This section identifies a crystal among 14 crystals that contain gallium whose effective hole mass equals 0.934 mₑ within 0.100 mₑ. Each candidate is calculated in turn with PBE in CP2K 2026.2. We relax all crystal structures with PBEsol before these calculations.

Earlier calculations give the following values of band gap for the candidates.

\begin{tabular}{lrr}
\hline
candidate & structure & band gap (eV) \\
\hline
LaGa2FeO6 & I-42m & 0.679 \\
Ga3InTl2P6 & P-4m2 & 0.384 \\
Y4AlGaAs6 & P3m1 & 0.564 \\
YAlGaInO6 & R3 & 3.024 \\
Sc2AlGaN4 & P4/mmm & 0.381 \\
Lu4ScAl2GaO12 & R3 & 3.716 \\
YSc3Ga2N6 & Cm & 2.012 \\
ZnGa2Se2S2 & C2 & 1.826 \\
YAl3Ga2N6 & Cm & 2.500 \\
AlGaInSb3 & Cm & 0.347 \\
Al2Ga2GeO8 & C2/m & 2.996 \\
ScGaIn2O6 & R3 & 2.488 \\
Sc6Al3GaB2N12 & P31m & 2.263 \\
AlGa5As2P4 & Cm & 1.345 \\
\hline
\end{tabular}

For crystals that contain gallium, a larger band gap mostly goes with a larger effective hole mass in earlier results. We use this trend to choose the next candidate. For Ga3InTl2P6, the first candidate, the calculation gives 0.083 mₑ. The value falls short of the target. We therefore choose AlGa5As2P4, whose band gap is larger at 1.345 eV, and obtain 0.195 mₑ. Since the result is too low, the next candidate has a larger band gap. YSc3Ga2N6 (2.012 eV) gives 0.884 mₑ. With this result inside the tolerance, the search identifies this crystal and concludes after three runs.